The biaxial strain in the (111) plane at which the band gap of SrTe (rock salt) reaches 3.224 eV, within 0.010 eV, was sought by calculations at the GLLB-SC level with GPAW 26.7.0. Prior to these calculations, the structures were relaxed with PBEsol. The accessible settings are restricted to 0, +1.2, +2.4 and +3.6 %, and no runs are possible at any other value.

The first run, at 0 %, gave 3.307 eV. A value above the target was obtained in the first run, which used a setting at one end of the range. The search is therefore continued on the one remaining side, with +1.2 %. The result is 3.253 eV. The last two results, joined by a straight line, place the target at about +1.8 %. At +2.4 %, the nearest setting available, 3.201 eV was obtained. The target of 3.224 eV is bracketed by the results for +1.2 % and +2.4 %, two neighbouring settings, yet it is not met within the tolerance by either. Of the two, +2.4 % comes closest, with 3.201 eV. If a straight line is drawn between the results, the target is reached at about +1.9 %.